## On the biaxial strain in the (001) plane required for a given density of states near the Fermi level of Ta3Co5Rh2Ru2 (Pmm2)

The aim is to find the biaxial strain in the (001) plane at which the density of states near the Fermi level of Ta3Co5Rh2Ru2 (Pmm2) equals 0.969 states/eV per atom, within a tolerance of 0.006 states/eV per atom. The calculations use PBE in GPAW. The set of settings at which calculations were possible is limited to -3, -1.5, 0, +1.5 and +3 %.

The search begins at 0 %, where the value obtained is 1.008 states/eV per atom. Being too high, the first value calls for a second run, since the appropriate direction cannot be inferred from one result. At -1.5 %, the value is 0.982 states/eV per atom. The value approached the target without reaching it, so the setting is taken further, to -3 %, where the result is 0.967 states/eV per atom. This value meets the target of 0.969 states/eV per atom within the tolerance, so no further runs are required.

The runs described above are collected in the following table, in the order in which they were carried out.

| strain (%) | DOS within 0.4 eV of the Fermi level (states/eV per atom) |
|---|---|
| 0 | 1.008 |
| -1.5 | 0.982 |
| -3 | 0.967 |